## The biaxial strain in the (0001) plane that gives TaMoSe4 (P-3m1) a chosen in-plane stress

The target is an in-plane stress of 1.529 GPa for TaMoSe4 (P-3m1), within 0.300 GPa. The setting to vary is biaxial strain in the (0001) plane. Each run uses PBE+D3(BJ) in VASP. The settings at which a calculation may be performed are restricted to -1.5, -0.75, +0.75 and +1.5 %.

Start at -0.75 %. The result is -1.634 GPa. So far the result was too low. It is known that more stretching needs more tensile stress. That pointed to +1.5 % as the next setting. The run gave 3.035 GPa. Draw a straight line through the last two results. It meets the target near +0.77 %. The closest setting is +0.75 %, which gives 1.555 GPa. This is within the tolerance. The search ends here.

The table below lists every run. The runs appear in the order in which they were made.

\begin{tabular}{lr}
\hline
strain (\%) & in-plane stress (GPa) \\
\hline
-0.75 & -1.634 \\
1.5 & 3.035 \\
0.75 & 1.555 \\
\hline
\end{tabular}